We look for the biaxial strain in its plane at which ZrHfS4 (single layer) has an ionisation energy of 7.342 eV. A deviation of up to 0.010 eV is accepted. The calculations use PBE0@PBE in GPAW. The geometries come from an earlier relaxation with r2SCAN, a separate method. We can run calculations at the following settings only: 0, +1.5, +3 and +6 %.

A first calculation at +6 % yields 7.586 eV. With the starting setting at the edge of what is available and its result above the target, the search can only proceed in one direction. It moves to +1.5 %, where the calculation returns 7.441 eV. Drawing a straight line through the last two results gives about −1.6 % for the target. The nearest setting available is 0 %. It yields 7.336 eV. The result falls inside the tolerance. The search is complete.